## Setting the pressure so that TaP (NiAs type) has the required minimum optical phonon frequency

The minimum optical phonon frequency of TaP (NiAs type) is to be brought to 142 cm⁻¹, within 1 cm⁻¹, by choosing the pressure. Each run is a PBE calculation in VASP 6.6.1. The available settings are 0, 2.5, 5 and 7.5 GPa. Runs cannot be performed anywhere else.

Starting at 7.5 GPa, the calculation gives 151 cm⁻¹.

The first run, at the outermost setting, gave a value that is too high. With that, the search can only move in one direction. Next comes 5 GPa, with a result of 148 cm⁻¹.

A straight line through the two latest results meets the target near 0.0 GPa, so the next run is at 0 GPa: 143 cm⁻¹.

That is close enough to the target, so we stop here.